### Finding the pressure that gives a target volume per atom for FePd (P4/mmm)

Question: at what pressure does the volume per atom of FePd (P4/mmm) reach 12.743 Å³, within 0.030 Å³? I answered this with PET-OMat-S calculations in UPET. Only 0, 2.5, 5, 7.5 and 10 GPa can be run, and nothing in between.

The initial calculation at 0 GPa gives 12.960 Å³. The last value is too high, and pressure lowers the volume per atom. The next setting is therefore 2.5 GPa, with a result of 12.835 Å³. From a linear estimate the target lies at about 4.3 GPa, so next is 5 GPa, the closest available. It gives 12.732 Å³. That is within the tolerance of the target, so the search stops here after three runs.